## Tuning the in-plane stress of TaCd3 (Cu3Au type) by biaxial strain in the (001) plane

The question is which biaxial strain in the (001) plane gives TaCd3 (Cu3Au type) an in-plane stress of −0.6 GPa, within 0.1 GPa. It was answered by calculations with PET-OMat-S in UPET 0.3.1. Bear in mind that we can only look at -1, -0.5, +0.5 and +1 %, since those are the settings for which runs can be done here.

At −1 %, the starting point, the result is −1.3 GPa. The value so far is too low. Since more stretching needs more tensile stress, the next setting to try is −0.5 %, which gives −0.6 GPa. The search is finished: the result lies within the tolerance, reached in two runs.